A survey of crystals that contain silicon for a target lattice thermal conductivity at 300 K

The question is which of 11 crystals that contain silicon has a lattice thermal conductivity at 300 K of 33.23 W/(m K), to within 2.00 W/(m K). The lattice thermal conductivity at 300 K is calculated for one candidate at a time with VASP 6.6.1 at the PBEsol level.

For each candidate the transverse speed of sound has been computed before, and the results are set out here.

| candidate | transverse speed of sound (km/s) |
|---|---|
| Si11Ge (P3m1) | 4.8 |
| Si9Pb (Imm2) | 3.7 |
| Lu2Si2O7 (C2/m) | 3.2 |
| Si3GeO8 (Cmmm) | 6.3 |
| Si9Sn (Imm2) | 4.4 |
| SiGe5N8 (R-3m) | 5.4 |
| SiSn2PbO8 (Cmmm) | 3.5 |
| Si9Ge (I-4) | 4.8 |
| Si7GeC8 (F-43m) | 7.1 |
| Si9Ge (Imm2) | 4.8 |
| Si2Sn (I-4m2) | 3.3 |

For crystals that contain silicon, previous results indicate that the lattice thermal conductivity at 300 K tends to be higher when the transverse speed of sound is higher. This tendency informs which candidate is tried.

First in line is Si9Ge (I-4), with a calculated lattice thermal conductivity at 300 K of 44.97 W/(m K). This is too high, so a crystal with a lower transverse speed of sound is taken next: Si9Sn, whose transverse speed of sound is 4.4 km/s. It gives 33.27 W/(m K). This is the crystal that was looked for, and no further candidates need be examined.